Target density for AlN (rock salt): search over strain along [111] under uniaxial stress

This search targets a density of 4.012 g/cm³, within 0.005 g/cm³, for AlN (rock salt), varying the strain along [111] under uniaxial stress. All runs use PBEsol in GPAW. Runs can be performed at -1, 0, +1 and +2 %, and at no other setting.

The search starts at 0 %, with a result of 4.084 g/cm³. It is known that stretching a crystal usually lowers its density. As the value was too high, the search moved to +1 %, and the result was 4.049 g/cm³. From a straight line through the two latest runs, the target lies at about +2.1 %. The nearest setting available is +2 %. It gives 4.014 g/cm³. This meets the target: at +2 %, the value is 4.014 g/cm³, found after three runs.